Search over share of S replaced by Te for the lattice parameter b of ZrTaS4 (P2/m)

Sought: the share of S replaced by Te that gives ZrTaS4 (P2/m) a lattice parameter b of 3.5179 Å ± 0.0030 Å. Method: PBE+D3(BJ). Program: VASP. Calculations are available only at 0, 25, 50, 75 and 100 %.

Starting at 75 %, the value obtained is 3.6591 Å.

This is too high. The direction of the dependence is not yet known, so a second run is made at 25 %. It gives 3.5185 Å.

This meets the target within the tolerance. No further runs were made.